# Screening of crystals of space group C2/m for a chosen mean nearest-neighbour distance

Target: a mean nearest-neighbour distance of 1.34 Å, within 0.04 Å. Candidates: 11 crystals of space group C2/m. Each is calculated in turn with optPBE-vdW in VASP 6.6.1. The candidates and their known mean atomic masses are as follows.

```
candidate   mean atomic mass (u)
SrCa2Te3                   91.76
ScIn2Cu3O6                 46.77
C11F7                      14.73
IrGe                      132.43
LaAlAu2O4                  77.98
CoGe                       65.78
LaGaAu2O4                  83.32
YAl2Cu3O6                  35.79
SnO2                       50.24
ZrO2                       41.07
ZnCd2C3N6                  34.19
```

For crystals of space group C2/m, earlier results link the mean atomic mass to the mean nearest-neighbour distance. A higher mean atomic mass mostly means a larger mean nearest-neighbour distance. Candidates are chosen accordingly. First, SrCa2Te3 is tried. Its mean nearest-neighbour distance is 3.22 Å. Too high. The next pick is C11F7, whose mean atomic mass is lower, at 14.73 u. It gives 1.35 Å. This is the crystal looked for. The search concludes.